Of 10 crystals of space group Pmmm that contain oxygen, one is sought whose density is 4.7 g/cm³, within 0.1 g/cm³. Runs use CHGNet 0.3.0 in the chgnet package, one candidate after another.

The mean atomic mass of each candidate is already known and is listed below.

```json
[
  {"candidate": "HfTiO4", "mean atomic mass (u)": 48},
  {"candidate": "HfTi2TaO8", "mean atomic mass (u)": 49},
  {"candidate": "HfTi2VO8", "mean atomic mass (u)": 38},
  {"candidate": "W3MoO12", "mean atomic mass (u)": 52},
  {"candidate": "WSiO4", "mean atomic mass (u)": 46},
  {"candidate": "Hf3WO8", "mean atomic mass (u)": 71},
  {"candidate": "SrCaZrPtO6", "mean atomic mass (u)": 51},
  {"candidate": "SrCaZrMnO6", "mean atomic mass (u)": 37},
  {"candidate": "SrCaZrVO6", "mean atomic mass (u)": 37},
  {"candidate": "BaSrZrTiO6", "mean atomic mass (u)": 46}
]
```

Earlier results suggest a rule for crystals of space group Pmmm that contain oxygen. Those with a higher mean atomic mass mostly show a higher density, and the next candidate is picked accordingly.

The first candidate is W3MoO12, with a density of 6.1 g/cm³. Above the target, so the search moves to a lower mean atomic mass. WSiO4, with 46 u, gives 7.5 g/cm³. The result for WSiO4 moved away from the target, against the rule of thumb. So mean atomic mass is not all that counts. The search continues. Since the value is too high, SrCaZrMnO6 is chosen for its lower mean atomic mass of 37 u. Its result is 4.8 g/cm³. Having found the crystal that meets the target, the search stops after three runs.